Search for a specific longitudinal speed of sound among crystals that contain barium

To find a longitudinal speed of sound of 3.61 km/s, within 0.10 km/s, among 16 crystals that contain barium, I ran PBEsol calculations in VASP 6.6.1 for one candidate after another.

The candidates and their known mean atomic masses are as follows.

| candidate | structure | mean atomic mass (u) |
|---|---|---|
| BaMgO2 | P4/mmm | 48.41 |
| BaNaHfNbO6 | F-43m | 52.77 |
| Ba3MgO4 | Pm-3m | 62.54 |
| Ba2WMoO8 | I-4 | 56.87 |
| BaAuBi | P6_3/mmc | 181.09 |
| BaZrAl2O6 | P2_1/c | 37.85 |
| Ba3PbS4 | Pm-3m | 93.43 |
| BaGa2 | P6/mmm | 92.26 |
| Ba3SrO4 | Pm-3m | 70.45 |
| BaBiAsO6 | P312 | 57.47 |
| BaLiP | P6_3/mmc | 58.41 |
| BaPt2 | cubic Laves | 175.83 |
| BaAlPb | P-6m2 | 123.84 |
| BaSrNb2O6 | Fm-3m | 50.68 |
| BaSrZr2O6 | Fm-3m | 50.34 |
| BaMgGa | P4/nmm | 77.12 |

The choice of the next candidate is guided by earlier results for crystals that contain barium, in which a higher mean atomic mass mostly coincided with a lower longitudinal speed of sound.

The calculation for Ba3MgO4, the first candidate, gives 5.03 km/s. That is too high, so the next candidate should have a higher mean atomic mass: Ba3PbS4, at 93.43 u. It gave 4.05 km/s. The value is too high. Moving to a higher mean atomic mass, the next candidate was BaPt2, with 175.83 u, and it gave 3.66 km/s. With this result, the crystal sought has been found, after three runs.